### Selecting one of the crystals of 5 elements by its minimum direct gap

The question here is which of 13 crystals of 5 elements has a minimum direct gap of 0.5 eV, to within 0.1 eV. I calculated the minimum direct gap of the candidates one after another with HSE06, using the unnamed plane-wave code. For the geometries, I used structures relaxed beforehand with a different method, r2SCAN. The candidates and their known mean atomic masses are shown in the table below.

| candidate | structure | mean atomic mass (u) |
|---|---|---|
| Lu2Sc2Ga2InN7 | Imm2 | 56.6 |
| CdCu2SiTe3Se | Cm | 91.2 |
| Sc2Al2Ga2InN7 | Imm2 | 35.4 |
| BaTa2Al2Pb3O12 | I4mm | 68.3 |
| ScGaSiGeO7 | P1 | 29.8 |
| CuAgHgSnSe4 | I-4 | 100.8 |
| GaIn3Sb2AsP | Pm | 95.4 |
| BaNb2Al2Pb3O12 | I4mm | 59.5 |
| La2Sc2Ga2InN7 | Imm2 | 51.4 |
| Sr2Ca2BiSbO | I4mm | 86.0 |
| Y2Sc2Ga2InN7 | Imm2 | 44.3 |
| CdCuAgSnSe4 | I-4 | 89.8 |
| Al3GaSb2AsP | Pm | 62.5 |

The choice of candidates was guided by earlier results for crystals of 5 elements, in which a higher mean atomic mass was mostly accompanied by a smaller minimum direct gap.

The first candidate was Sc2Al2Ga2InN7, for which I obtained a minimum direct gap of 2.7 eV. This is too high, so I turned to a crystal with a higher mean atomic mass: BaTa2Al2Pb3O12, whose mean atomic mass is 68.3 u. It gave 2.8 eV. For BaTa2Al2Pb3O12 the value moved away from the target rather than toward it. The mean atomic mass therefore does not account for everything, but I kept using it as a guide. With the result too high, I selected CuAgHgSnSe4, which has a higher mean atomic mass of 100.8 u. It yielded 0.2 eV. A linear estimate from the last two results places the target near a mean atomic mass of 97.0 u. The nearest remaining candidate is GaIn3Sb2AsP, with 95.4 u, which gave 0.5 eV. The crystal thus meets the criterion, and the search was complete after four runs.